Searching crystals that contain oxygen for a target density

Which of 11 crystals that contain oxygen has a density of 7.43 g/cm³, within 0.10 g/cm³? We calculate the density with PBE+D3(BJ) in CP2K, one candidate at a time. The following list shows the mean atomic mass, known for all candidates.

```
candidate        mean atomic mass (u)
SiGeO4 (C2)                        27
KLi7O4 (P-43m)                     13
Al2GaInO6 (R3)                     33
LaIO (P4/nmm)                      94
AlGaO3 (R-3)                       29
SnPbSO2 (I4mm)                     78
MgZnSn2O6 (R3)                     42
SnSiO4 (P2)                        35
BaCdO2 (P4/mmm)                    70
K3IO (Pm-3m)                       52
Mg3ZnO4 (Pm-3m)                    25
```

Earlier results for crystals that contain oxygen show a trend: the mean atomic masses and densities mostly rise together. This trend steers the choice of the next candidate.

For Al2GaInO6, the first candidate, the calculation gives 5.63 g/cm³. That is too low, so the next candidate has a higher mean atomic mass: K3IO, at 52 u. It gives 2.94 g/cm³. The result for K3IO moves away from the target, against the rule of thumb, so the mean atomic mass does not decide everything. Since the value is too low, we choose SnPbSO2, whose mean atomic mass is higher at 78 u. Its result is 7.46 g/cm³. The value falls within the tolerance, which makes this the crystal the search looks for.